# Determining the biaxial strain in the (001) plane needed for a given strain normal to the plane of Fe2Ni (I4/mmm)

This section shows how the biaxial strain in the (001) plane needed for a strain normal to the plane of -1.43 % in Fe2Ni (I4/mmm) can be found by calculation. We accept a deviation of 0.10 % and use PBE in VASP. In the present case, a calculation can be run at -1.6, -0.8, +0.8 and +1.6 % only.

At -1.6 %, the calculated value is 1.45 %. Our result is too high, and we use what is known to decide the next step. As a crystal that is stretched in a plane usually gets thinner across it, the appropriate setting is -0.8 %. With it we obtain 0.71 %. A straight line through the last two results reaches the target at about +1.51 %. The nearest available setting is +1.6 %, which gives -1.47 %. This is within the tolerance of the target, so the search ends here after three runs.

To close this part, the runs are shown once more in a single table, in the order in which they were done.

| strain (%) | normal strain (%) |
|---|---|
| -1.6 | 1.45 |
| -0.8 | 0.71 |
| 1.6 | -1.47 |